Finding the biaxial strain in the (100) plane that gives SnO2 (rutile) a target minimum direct gap

At which biaxial strain in the (100) plane does the minimum direct gap of SnO2 (rutile) come to 1.00 eV, within 0.01 eV? Calculations with WC in Elk answer the question. We take the crystal structures from relaxations carried out with r2SCAN. The data set contains runs at -0.75, 0, +0.75 and +1.5 % only.

We start at 0 % and obtain 0.91 eV. Too low, but one run leaves the direction unknown. We therefore run at +0.75 %, which yields 0.83 eV.

A straight line through the last two runs reaches the target at about −0.84 %. The nearest available setting is −0.75 %, which gives 1.00 eV. The result is close enough to the target, and no further run is needed.

This table collects the runs described so far and keeps their order of execution.

```
strain (%)  minimum direct gap (eV)
0                              0.91
0.75                           0.83
−0.75                          1.00
```